rev-vdW-DF2 calculations in VASP, one candidate at a time, are used to find which of 11 crystals that contain molybdenum reaches a volume per atom of 24.67 Å³ within 0.50 Å³.

The table gives the known mean atomic mass of every candidate.

<table>
<tr><th>candidate</th><th>mean atomic mass (u)</th></tr>
<tr><td>CrMoSe4 (P-6m2)</td><td>77.3</td></tr>
<tr><td>WMoTe2S2 (P3m1)</td><td>99.9</td></tr>
<tr><td>TaNb2MoSe8 (Pmm2)</td><td>91.2</td></tr>
<tr><td>TaWMo2Se8 (P3m1)</td><td>99.0</td></tr>
<tr><td>GaMo2C (P6_3/mmc)</td><td>68.4</td></tr>
<tr><td>MoH3F3 (R3m)</td><td>22.3</td></tr>
<tr><td>TaMoTe4 (P-3m1)</td><td>131.2</td></tr>
<tr><td>ZrMoSn2Se4S4 (P3m1)</td><td>72.4</td></tr>
<tr><td>MoSnSe3S (P3m1)</td><td>80.6</td></tr>
<tr><td>TiMo3Te8 (P-6m2)</td><td>113.0</td></tr>
<tr><td>WMoTe2Se2 (Pm)</td><td>115.5</td></tr>
</table>

Among crystals that contain molybdenum, a higher mean atomic mass has mostly gone with a larger volume per atom in earlier results, and this guides the search.

We start with CrMoSe4, whose volume per atom comes out as 19.68 Å³.

The value is too low. WMoTe2S2, with a higher mean atomic mass (99.9 u), gives 21.18 Å³.

Too low. A higher mean atomic mass is needed, so TiMo3Te8 (mean atomic mass 113.0 u) is calculated, giving 25.70 Å³.

No untried candidate has a mean atomic mass between 99.9 u and 113.0 u, the interval implied by the results so far and by the rule guiding the search. The search therefore ends without a match. The closest result is 25.70 Å³, for TiMo3Te8.